## Finding the thickness of a film with (11-20) faces that gives Mg2PBr (R3m) a target band gap

This search asks at which thickness of a film with (11-20) faces the band gap of Mg2PBr (R3m) reaches 2.422 eV, within 0.050 eV. PBE0@PBE calculations in GPAW answer it. The crystal structures come from an earlier relaxation with PBE. A run is possible at 4.2, 8.5, 12.7 and 16.9 Å, and at no setting in between or beyond.

At 16.9 Å, the first calculation yields 2.255 eV.

A value that is too low at the outermost setting leaves only one direction open. The search therefore tries 8.5 Å next and obtains 2.625 eV.

Since the results at 8.5 Å and 16.9 Å bracket the target, we run at 12.7 Å, which lies in between, and obtain 2.394 eV.

With this result inside the tolerance, the search is complete.